Calculations with PBEsol in Quantum ESPRESSO 7.5 are used to find at which biaxial strain in the (0001) plane the mean nearest-neighbour distance of TiCdN2 (R-3m) equals 2.174 Å, within 0.001 Å. Calculations are available only at -0.8, 0, +0.8 and +1.6 %.

The first run, at 0 %, gives 2.167 Å. The value found up to this point is too low. Stretching a crystal usually moves its atoms apart, so the search moves to +0.8 %, where the result is 2.174 Å. This meets the target of 2.174 Å within the tolerance, which ends the search.